Target: a band gap of 0.387 eV ± 0.008 eV for MnAl2Te4 (Fmm2). Runs with PBEsol in VASP vary the biaxial strain in the (001) plane until the target is met. Runs are possible only at -2.4, -1.6, -0.8 and 0 %.

The first run, at 0 %, gives 0.433 eV.

The first run uses the setting at one end of the range and gives a value that is too high. Only settings on one side remain, so -0.8 % comes next. It gives 0.385 eV.

The value falls within the tolerance. No further run is needed.